At which biaxial strain in the (100) plane does the volume per atom of Co2Ni3Pd3Ge8 (Pm) equal 14.891 Å³, within 0.020 Å³? Calculations with PBE in VASP 6.6.1 settle it. Settings are fixed in advance. They are -0.8, 0, +0.8 and +1.6 %, and runs are possible at these only.

A first calculation at 0 % gives 14.682 Å³. So far the result is too low. Since stretching a crystal usually gives it more volume, the search moves to +0.8 %. That run gives 14.792 Å³. A straight line through the last two runs reaches the target at about +1.52 %. The nearest available setting is +1.6 %. It gives 14.889 Å³. The target is met. The search ends here, after three runs.